Searching crystals of three elements for a wanted density

I looked for a density of 6.48 g/cm³, within 0.20 g/cm³, among 9 crystals of three elements. Each candidate was calculated in turn, using MACE-MPA-0+D3(BJ) in MACE. The mean atomic mass is already known for every candidate. Here it is:

```
candidate  structure  mean atomic mass (u)
HfSi2O6         C222                    37
Mo3Se2S4          Cm                    64
CdSnO3           R32                    56
CdSnO2        P2_1/m                    66
LiNbO3          C2/m                    30
GaAlP2        Pmn2_1                    40
AlHO2           Pmmn                    15
InAlN2        Pmc2_1                    42
ZrHf2Se6       P-31m                   102
```

For crystals of three elements, earlier results show a clear trend. A higher mean atomic mass usually means a higher density. So I picked candidates with that in mind.

1. First up was AlHO2. The result was 2.95 g/cm³.
2. That falls short. A crystal with a higher mean atomic mass should help, so I ran Mo3Se2S4, whose mean atomic mass is 64 u. It gave 5.71 g/cm³.
3. The result was below the target. So I went to a higher mean atomic mass and chose CdSnO2 (66 u). That gave 6.49 g/cm³.

This one fits, so I stopped here.